# Search over biaxial strain in the (0001) plane for a target mean nearest-neighbour distance in SnS2 (CdI2 type)

To find the biaxial strain in the (0001) plane at which the mean nearest-neighbour distance of SnS2 (CdI2 type) comes to 2.606 Å within 0.002 Å, we ran PBE+D3(BJ) calculations in VASP. Runs were only possible at -2.4, -1.2, 0, +1.2 and +2.4 %.

We started at −2.4 %, which gave 2.559 Å. Because stretching a crystal usually moves its atoms apart and the last result was too low, the next setting followed directly: −1.2 %. Its run gave 2.570 Å. Drawing a straight line through the last two results put the target near +2.7 %. The closest setting we could use was +2.4 %. It gave 2.607 Å. That result met the target of 2.606 Å, and no further runs were made.